Question: at which biaxial strain in the (001) plane does the density of states near the Fermi level of Nb3Sn (Pm-3n) reach 1.372 states/eV per atom, within 0.010 states/eV per atom? Calculations with PBEsol in VASP 6.6.1 answer it. Runs are possible only at 0, +1, +2 and +3 %.

We start at +2 % and get 1.283 states/eV per atom.
The value is too low. To learn which way it moves, we run at +1 % as well and obtain 1.365 states/eV per atom.
This lies within the tolerance, so the search ends after two runs.